This section determines the biaxial strain in the (0001) plane at which the mean nearest-neighbour distance of Al3As2P (P3m1) reaches 2.425 Å, within 0.002 Å. The question is answered by calculations with PBEsol in VASP. The set of permitted settings comprises -2.4, -1.2, 0, +1.2 and +2.4 % and nothing beyond these.

An initial calculation at 0 % yields 2.412 Å. The result so far is too low. The relation that stretching a crystal usually moves its atoms apart determines the side on which the search continues, and the calculation at +1.2 % yields 2.425 Å. The value falls within the accepted tolerance, which brings the search to an end after two runs.